Finding the pressure at which CuSe (P6_3/mmc) reaches a given density

In this exercise we look for the pressure at which CuSe (P6_3/mmc) has a density of 6.250 g/cm³, within 0.030 g/cm³. The calculations are done with PBEsol in VASP. The setting cannot be varied freely here, because results can be obtained at 0, 2.5, 5 and 10 GPa and at no other values.

We begin at 0 GPa and obtain 6.083 g/cm³. At this stage the value is too low. It is known that pressure raises the density, and so the setting 5 GPa should bring the value closer to the target. The run gives 6.437 g/cm³. A linear estimate from the last two points puts the target at roughly 2.4 GPa, so the next run is at 2.5 GPa, the nearest setting we can use. It yields 6.269 g/cm³. The result is within the tolerance of the target, so we stop here, having made three runs.

For reference, every run from this exercise is collected in the following table in the order it was carried out.

| pressure (GPa) | density (g/cm³) |
|---|---|
| 0 | 6.083 |
| 5 | 6.437 |
| 2.5 | 6.269 |